**Screening crystals that contain cobalt for a target maximum atomic spin moment**

Problem: find a crystal among 11 crystals that contain cobalt with a maximum atomic spin moment of 2.31 μB, within 0.10 μB. Method: calculate the maximum atomic spin moment with PBE in VASP, candidate by candidate.

We begin from earlier calculations, which give the following volume per atom for the candidates.

```
candidate              volume per atom (Å³)
CaCo2Si3 (P6/mmm)                      14.1
Nb3Co4Si7 (Cmcm)                       13.7
MgTi2Co2 (P4/mbm)                      14.5
Co3Pd (Cu3Au type)                     12.1
MnAl4Co4Ni11 (P4/mmm)                  11.3
TaCoPtAs3 (Pmc2_1)                     15.9
Co2Ru3 (P-3m1)                         13.8
Co16GeP5 (P-1)                         10.8
CrCo2BSb (Cmcm)                        12.6
InCoNi21Si6 (F-43m)                    11.9
Fe8Co5Ni3 (P2/m)                       11.5
```

The choice is guided by earlier results for crystals that contain cobalt, in which a larger volume per atom mostly comes with a smaller maximum atomic spin moment.

For the first candidate, TaCoPtAs3, the calculation gives 0.00 μB. The value falls short of the target, which points to a crystal with a smaller volume per atom. CrCo2BSb has 12.6 Å³, and its calculation gives 2.36 μB. This is the crystal we were looking for, so the search ends here.